Calculations with SevenNet-l3i5 in SevenNet search 9 crystals that contain tellurium for a maximum zone-centre phonon frequency without LO shift of 111.84 cm⁻¹, within 20.00 cm⁻¹, one candidate at a time.

The following table gives the known mean atomic mass of all candidates.

\begin{tabular}{lrr}
\hline
candidate & structure & mean atomic mass (u) \\
\hline
PdPtTe4 & P2\_1/c & 135.32 \\
Zn5SnTe6 & P3m1 & 100.93 \\
AlCuTe2 & I-42d & 86.43 \\
Al4TeSeO4 & Cmmm & 37.85 \\
SbTe & rock salt & 124.68 \\
CsTeSeO6 & Imma & 48.39 \\
MgMn2Te3 & P-3m1 & 86.16 \\
Eu2TeS & P4/mmm & 115.90 \\
Na2SrTa2Te7 & I4/mmm & 115.72 \\
\hline
\end{tabular}

Earlier results for crystals that contain tellurium show that those with a higher mean atomic mass mostly have a lower maximum zone-centre phonon frequency without LO shift, and this guides the choice of the next candidate. For the first candidate, AlCuTe2, the calculation gives 308.36 cm⁻¹. The value lies above the target, and Eu2TeS, with a higher mean atomic mass of 115.90 u, comes next. The calculation yields 122.30 cm⁻¹. With this result, the search has found the crystal it looks for.